Searching over the thickness of a hydrogen-capped film with (10-11) faces for a target minimum direct gap in Si (P6_3/mmc)

The task is to find the thickness of a hydrogen-capped film with (10-11) faces at which Si (P6_3/mmc) has a minimum direct gap of 1.29 eV, within 0.05 eV. The calculations are carried out with LDA in GPAW. The crystal structures had been relaxed with HSE06 before these calculations were carried out. The runs are restricted to 4.4, 7.3, 10.3 and 13.2 Å, and no other settings can be used.

Starting at 13.2 Å, we obtain 0.89 eV. At the extreme setting the value is too low. With no setting further out to try, the search has to continue on the opposite side, and 7.3 Å is the next candidate. Its result is 1.30 eV. The target of 1.29 eV is met within the tolerance, and the search ends here.